## Si2Ge3Sn (Imm2): finding the strain along [001] under uniaxial stress that gives the wanted transverse strain

For Si2Ge3Sn (Imm2), which strain along [001] under uniaxial stress gives a transverse strain of -0.19 %? A result within 0.03 % counts. We find out with optB88-vdW in CP2K 2026.2. The calculations can be done at -1, -0.5, +0.5 and +1 %. No other settings are available.

First run: at -1 %, we get 0.27 %. With the value too high, we look to what we know: a crystal that is stretched in one direction usually shrinks across it. This points to +0.5 %, which gives -0.13 %.

The value moved toward the target, but not all the way. The next setting is +1 %, further on. There we get -0.26 %. The settings +0.5 % and +1 % are neighbours, and the target of -0.19 % lies between their results. Neither result is within the tolerance, though. The closest is +0.5 %, with -0.13 %. A straight line between the two results reaches the target at about +0.73 %.